We look for a crystal among 16 crystals that contain zirconium whose formation energy is -1.8841 eV/atom, to within 0.1000 eV/atom. Each candidate is calculated separately with r2SCAN, using the unnamed code.

Previous calculations provide the mean nearest-neighbour distance of all candidates, and we summarise them in the table that follows.

| candidate | structure | mean nearest-neighbour distance (Å) |
|---|---|---|
| Zr2Nb4C3 | C2/m | 2.2103 |
| Zr6C5N | C2/m | 2.3436 |
| LaZrNO2 | Pmma | 2.1579 |
| ZrAl3 | I4/mmm | 2.8298 |
| ZrAlSiC | P4/mmm | 2.4129 |
| Zr3TiO8 | Amm2 | 2.0013 |
| SrZr2PbO6 | Pmm2 | 2.1515 |
| Zr3HfN4 | Imm2 | 2.2751 |
| Zr2SiGeO8 | Imm2 | 1.8537 |
| ZrHfTi2O8 | Pmm2 | 1.9763 |
| MgZrAl2O6 | P4/mmm | 1.9509 |
| ZrV3N4 | I4/mmm | 2.0797 |
| Zr3Si | P4_2/n | 2.7688 |
| KSrZr2O6 | P4/mmm | 2.2486 |
| ZrHfO4 | I-4m2 | 2.0661 |
| Zr3TiNi4Ge4 | P-43m | 2.4915 |

Earlier results for crystals that contain zirconium show that those with a larger mean nearest-neighbour distance mostly have a higher formation energy. This guides the choice of the next candidate.

1. The first calculation, for Zr3TiNi4Ge4, gives -0.8195 eV/atom.
2. The result is above the target. We therefore choose a candidate with a smaller mean nearest-neighbour distance, namely Zr3HfN4 (2.2751 Å), and obtain -1.8935 eV/atom.

This value matches the target of -1.8841 eV/atom, so the crystal is the one sought, and we stop here.